We look for the strain along [0001] under uniaxial stress that brings the mean nearest-neighbour distance of HfCuN2 (P3m1) to 2.0233 Å (tolerance 0.0020 Å), calculating with PBE in SIESTA 5.4.2. Runs are restricted to -4.5, -3, -1.5 and 0 %, and no other settings can be requested.

The first run, at -4.5 %, gives 2.0038 Å.

So far the result is too low. It is known that stretching a crystal usually moves its atoms apart, so -1.5 % is the next setting to try. It gives 2.0239 Å.

That meets the target of 2.0233 Å: at -1.5 %, the result is 2.0239 Å, after two runs.

By interpolation, the setting for exactly 2.0233 Å is about -1.59 %.